### Picking one of the crystals of space group P31m by its band gap

The question here is which of 8 crystals of space group P31m has a band gap of 2.7 eV, within 0.1 eV. The band gap is calculated with optB88-vdW in SIESTA 5.4.2, one candidate at a time.

The table below lists the volume per atom for each candidate, taken from earlier calculations.

```
candidate	volume per atom (Å³)
ScAl3In2N6	13.1
Al5BN6	9.9
Mg5ZnO6	12.3
MgZn5O6	12.2
Mg3Si2GeP3N3	16.6
AlB5N6	6.7
Sc2Al3InN6	12.9
Mg3SiGe2P3N3	17.1
```

Among crystals of space group P31m, a larger volume per atom has mostly gone with a smaller band gap in earlier results. That helped decide which candidate to try.

1. The first candidate was AlB5N6, with a band gap of 5.4 eV.
2. That is too high, so the next candidate has a larger volume per atom: Sc2Al3InN6, with 12.9 Å³. It gave 2.7 eV.

Since that is close enough to 2.7 eV, this crystal is the one the search was meant to find, and the search ends after two runs.